This report tracks a search: we vary the strain along [001] under uniaxial stress for HfO2 (P4_2/nmc) until its volume per atom reaches 10.7 Å³ within 0.1 Å³, calculating with PET-OMAD-S in UPET 0.3.1. We restrict the search to -1.5, 0, +1.5 and +3 %, since the setup allows runs at these settings only.

We start at 0 % and get 10.9 Å³.

The result so far is too high. Since stretching a crystal usually gives it more volume, the search moves to -1.5 %, which gives 10.7 Å³. That meets the tolerance, and the search for 10.7 Å³ ends here.